Choice of biaxial strain in the (111) plane to reach a specified density for Si (diamond)

The aim is to find the biaxial strain in the (111) plane at which the density of Si (diamond) reaches 2.37 g/cm³, to within 0.01 g/cm³. This is answered with PBEsol calculations in ABINIT. Runs may be carried out at -2.4, -1.2, 0, +1.2 and +2.4 %, and at no other settings.

Run one is made at +2.4 % and gives 2.24 g/cm³. It is known that stretching a crystal usually lowers its density. With the present value too low, the search therefore moves to +1.2 %, which returns 2.28 g/cm³. A straight line through the last two runs reaches the target at about -1.5 %. The nearest available setting is -1.2 %, which gives 2.37 g/cm³. This is within tolerance of the target, so the search ends here.